Among 11 crystals of space group Pm, a crystal with a band gap of 1.35 eV, within 0.10 eV, was sought. Candidates were calculated one after another with PW91 in Quantum ESPRESSO. Structural relaxation had been carried out earlier with a different method, PBEsol.

The known values of mean atomic mass for the candidates were:

```json
[
  {"candidate": "Si5GeN8", "mean atomic mass (u)": 23.22},
  {"candidate": "AlGaIn2N4", "mean atomic mass (u)": 47.80},
  {"candidate": "Si2GeSn3N8", "mean atomic mass (u)": 42.64},
  {"candidate": "YAlGa2N4", "mean atomic mass (u)": 38.92},
  {"candidate": "ZrHf4TiN4", "mean atomic mass (u)": 90.91},
  {"candidate": "Al2GaInP4", "mean atomic mass (u)": 45.30},
  {"candidate": "Ga3AlN4", "mean atomic mass (u)": 36.52},
  {"candidate": "In4Sb2AsP", "mean atomic mass (u)": 101.09},
  {"candidate": "Ni3PtSi4", "mean atomic mass (u)": 60.44},
  {"candidate": "PdPt3Si3Ge", "mean atomic mass (u)": 106.07},
  {"candidate": "AlIn3N4", "mean atomic mass (u)": 53.43}
]
```

For crystals of space group Pm, earlier results showed that the band gap was mostly smaller where the mean atomic mass was higher. The search made use of this.

The first candidate, Ni3PtSi4, gave a band gap of 0.00 eV.

A result that low called for a lower mean atomic mass. The next candidate, Ga3AlN4, with a mean atomic mass of 36.52 u, gave 2.45 eV.

A linear estimate from the last two results placed the target near a mean atomic mass of 47.26 u. The closest remaining candidate was AlGaIn2N4, at 47.80 u, which gave 0.97 eV.

From the last two results, a straight line gave a mean atomic mass of roughly 44.90 u for the target. Al2GaInP4, with 45.30 u, was nearest among those left and gave 1.34 eV.

The result matched the target of 1.35 eV within the tolerance, so this crystal was the one sought.